Which of 15 crystals that contain tellurium has a density of 6.8 g/cm³, within 0.1 g/cm³? We calculate the density for one candidate at a time, with MACE-MPA-0+D3(BJ) in MACE.

The candidates and their known mean atomic masses are listed below.

| candidate | mean atomic mass (u) |
|---|---|
| Na4TeSeO6 (P3) | 33 |
| AlAgTe2 (P3m1) | 98 |
| Hg2TeSe (P-4m2) | 152 |
| GaIn3Te4 (P3m1) | 116 |
| InSbTe2S (R3m) | 105 |
| Ag2HgSiTe3S (Cm) | 107 |
| Sb2Te3 (C2/m) | 125 |
| Cd8TeSe3S4 (Pm) | 87 |
| Te3O4 (Pmmm) | 64 |
| Ga3Te2Se (Cm) | 91 |
| TiPbTeO2 (P4/mmm) | 83 |
| Li2SnTeO6 (R3) | 36 |
| CdHg4Te4S (Imm2) | 146 |
| SiBiTe3 (P-31m) | 124 |
| Bi2Sb2Te3Se3 (Pm) | 128 |

The choice is guided by earlier results for crystals that contain tellurium: there, a higher mean atomic mass mostly means a higher density. Run 1, Ga3Te2Se: 5.4 g/cm³. Below target. The next candidate, Bi2Sb2Te3Se3, has a higher mean atomic mass of 128 u and gives 7.1 g/cm³. A straight line through the last two results puts the target at a mean atomic mass of about 121 u. Of the remaining candidates, SiBiTe3 comes nearest (124 u) and gives 6.5 g/cm³. Since the value is too low, we pick Sb2Te3, whose mean atomic mass is higher at 125 u. The result is 6.8 g/cm³. That matches the target of 6.8 g/cm³, so this crystal is the one sought. The search ends after four runs.